Finding the biaxial strain in the (0001) plane that gives ScZnGaO4 (R3m) a chosen volume per atom

The question is at which biaxial strain in the (0001) plane the volume per atom of ScZnGaO4 (R3m) reaches 11.564 Å³, within 0.020 Å³. Calculations with PBEsol in VASP are used to answer it. The accessible settings are limited to -1.2, 0, +1.2 and +2.4 %.

A first run at 0 % gives 11.274 Å³. The value so far is too low. It is known that stretching a crystal usually gives it more volume. The next run therefore uses +2.4 %, which gives 11.552 Å³. This result is within the tolerance. No further run is needed.